# Search over strain along [100] under uniaxial stress for a target band gap of Li4PbSe2I2 (P4/mmm)

The task is to find the strain along [100] under uniaxial stress at which the band gap of Li4PbSe2I2 (P4/mmm) reaches 0.709 eV, within 0.009 eV. This is determined by calculations with WC in ABINIT. Geometry relaxation had been carried out with PBE and was not repeated here. Permitted settings for the runs: 0, +1.2, +2.4 and +3.6 %.

The first run, at +2.4 %, gives 0.647 eV. This is below the target. Since one run does not show which direction to take, a second run is made at +3.6 %. It gives 0.590 eV.

A linear estimate from the last two points puts the target near +1.1 %. The run at +1.2 %, the closest available setting, gives 0.710 eV. The result is within the tolerance, so no further runs are needed. Total: three runs.